For Mg2Zn5O7 (R3m), the aim is a lattice parameter a of 3.204 Å, within 0.005 Å. The question is what pressure gets there, and PET-OMAD-S+D3(BJ) calculations in UPET answer it. Runs are possible at 0, 4, 8, 12 and 16 GPa, and at no other settings.

The search opens at 8 GPa, with a result of 3.154 Å. It is well established that pressure usually shortens the lattice parameters. Given that the current value is too low, 4 GPa is the natural next choice, and it yields 3.179 Å. A straight line through the last two runs reaches the target at about 0.0 GPa. The nearest available setting is 0 GPa, which gives 3.206 Å. That meets the target within the tolerance, so no further runs are needed.

For reference, the following table collects each run from the account above, in the order it was done.

| pressure (GPa) | a (Å) |
|---|---|
| 8 | 3.154 |
| 4 | 3.179 |
| 0 | 3.206 |